Target minimum direct gap of Ca2SbPO6 (Fm-3m): determination of the pressure

Target: a minimum direct gap of 3.22 eV for Ca2SbPO6 (Fm-3m), within 0.01 eV, set by pressure. Runs use PBE in CP2K 2026.2. The choice of setting is restricted to 0, 4, 8 and 12 GPa.

First run: 0 GPa, with 3.12 eV. The first run used an extreme setting and gave a value that is too low, which leaves settings on one side only. The next is 8 GPa, giving 3.22 eV. The target 3.22 eV is met within the tolerance, which ends the search after two runs.